Target: density of CuAgGeS3 (Cm) equal to 4.567 g/cm³ within 0.005 g/cm³, varying biaxial strain in the (001) plane. Method SevenNet-l3i5, code SevenNet. There are no runs outside -2.25, -1.5, -0.75 and 0 %, so intermediate settings cannot be checked.

Starting at 0 % gives 4.537 g/cm³.

Current result: too low. Stretching a crystal usually lowers its density, so the correction points one way, and -0.75 % is the next run. It gives 4.566 g/cm³.

That meets the target: -0.75 % gives 4.566 g/cm³, after two runs.